In this example we search for a value of the share of Pd replaced by Ni. At that value, the volume per atom of Pd2Ge (P-62m) should be 11.7 Å³, give or take 0.2 Å³. We use PBEsol in VASP for every run. Keep in mind that only a few settings are available. They are 0, 33.3, 50, 83.3 and 100 %.

At 0 %, the first calculation yields 14.7 Å³. The first run sat at one end of the range of settings, and its result came out too high. That leaves settings on one side only. The next run, at 50 %, gives 13.3 Å³. The result got closer to the target. It still has not reached it. We go on to 83.3 % and get 12.1 Å³. From the last two runs, a linear estimate gives about 94 %. The nearest available setting is 100 %. It yields 11.6 Å³. This is within the tolerance. So the search stops here.